To find where the lattice parameter a of Ta2O5 (I4/mmm) comes to 5.2628 Å, within 0.0020 Å, we vary the pressure and calculate each setting with PBE in ABINIT. We can compute the crystal only at 0, 2.5, 5 and 10 GPa.

A first calculation at 0 GPa yields 5.2769 Å. The value so far is too high. Since pressure usually shortens the lattice parameters, the next run moves to 2.5 GPa, which gives 5.2626 Å. That is within the tolerance, so the search stops here. Interpolating between the runs, exactly 5.2628 Å would fall at about 2.47 GPa.